# A target elastic constant C11 among crystals with the Heusler structure

The question is which of 10 crystals with the Heusler structure reaches an elastic constant C11 of 320.1 GPa, to within 6.0 GPa. Each candidate is calculated in turn using PBE in the unnamed code.

The table below lists the formation energy of every candidate, taken from earlier calculations.

| candidate | formation energy (eV/atom) |
|---|---|
| MnRh2Sn | −0.413 |
| Zn2RhRu | −0.070 |
| Ni2AgSn | −0.038 |
| Ni2CuSn | −0.124 |
| Hf2TiMo | 0.048 |
| Ni2AuSn | −0.102 |
| Ni2CuSb | −0.077 |
| TiBeCo2 | −0.430 |
| CrCo2Si | −0.309 |
| ZnCu2Ag | 0.032 |

For crystals with the Heusler structure, earlier results show that a higher formation energy mostly goes with a lower elastic constant C11, and the choice of candidates followed this trend.

1. The first calculation, for Zn2RhRu, gives 208.5 GPa.
2. Because this is too low, we move to a lower formation energy and calculate CrCo2Si, whose formation energy is −0.309 eV/atom. This gives 293.2 GPa.
3. A straight line through the last two results suggests a formation energy near −0.385 eV/atom. Of those remaining, MnRh2Sn (−0.413 eV/atom) is closest, and it gives 180.4 GPa.
4. The result for MnRh2Sn moved away from the target, against the rule of thumb, so the formation energy is not all that counts. The search continues. Since the value is too low, the next candidate is TiBeCo2, with a lower formation energy of −0.430 eV/atom. Its result is 324.1 GPa.

This crystal meets the target within the tolerance, which ended the search after four runs.